Matching a prescribed lattice parameter a within a set of crystals with the rock-salt structure that contain arsenic

Which of 10 crystals with the rock-salt structure that contain arsenic has a lattice parameter a of 5.83 Å, within 0.04 Å? I calculate the lattice parameter a candidate by candidate with PBE in VASP 6.6.1. Known beforehand is the mean atomic mass of each candidate, as listed here:

| candidate | mean atomic mass (u) |
|---|---|
| PtAs | 135.00 |
| AsI | 100.91 |
| BeAs | 41.97 |
| SbAs | 98.34 |
| AgAs | 91.40 |
| LaAs | 106.92 |
| CeAs | 107.52 |
| GaAs | 72.32 |
| MnAs | 64.93 |
| CsAs | 103.92 |

I guide the choice by a trend seen in earlier results for crystals with the rock-salt structure that contain arsenic: those with a higher mean atomic mass mostly have a larger lattice parameter a.

I begin with BeAs and obtain a lattice parameter a of 4.83 Å. Since the result falls short of the target, I choose GaAs, with a higher mean atomic mass of 72.32 u. It yields 5.40 Å. A straight line through the last two results puts the target at a mean atomic mass of about 95.22 u. Among the remaining candidates, SbAs comes nearest (98.34 u). It gives 5.85 Å. This is the crystal sought. The search is complete.